The question is which pressure gives LiZnF3 (Cmcm) a volume per atom of 10.11 Å³, to within 0.09 Å³, and it is answered by PBE calculations in VASP. Calculations are available only at 0, 4, 8 and 16 GPa, so the answer has to be chosen from among these settings.

A first calculation at 0 GPa yields 10.78 Å³. We know that pressure lowers the volume per atom. With the value so far too high, this tells us to continue with 8 GPa, and that run yields 9.71 Å³. Drawing a straight line through the last two results, we expect the target near 5.0 GPa. We therefore run at 4 GPa, the closest available setting, and obtain 10.15 Å³. Since this lies within the tolerance of the target value, we stop here, having made three runs in total.